# Matching a target density among crystals with the cubic Laves structure

This search looked for a crystal among 13 crystals with the cubic Laves structure whose density came to 18.3 g/cm³ within 0.6 g/cm³, calculating each candidate in turn with PBE in VASP 6.6.1. The candidates and their known values of mean atomic mass were as follows.

\begin{tabular}{lr}
\hline
candidate & mean atomic mass (u) \\
\hline
Zn2Ga & 66.8 \\
PtW2 & 187.6 \\
K2Sm & 76.2 \\
AlO2 & 19.7 \\
Au2Ir & 195.4 \\
ZnOs2 & 148.6 \\
CO2 & 14.7 \\
Ca2Ti & 42.7 \\
Os2Bi & 196.5 \\
ScAl2 & 33.0 \\
K2F & 32.4 \\
Zr2Ti & 76.8 \\
Ag2Pt & 136.9 \\
\hline
\end{tabular}

For crystals with the cubic Laves structure, earlier results showed that the density was mostly higher where the mean atomic mass was higher. The search made use of this.

The first candidate was Zn2Ga, with a density of 6.5 g/cm³.

Since the value was below the target, the search moved to a higher mean atomic mass with PtW2, at 187.6 u, which gave 18.6 g/cm³.

This crystal met the tolerance, and the search stopped after two runs.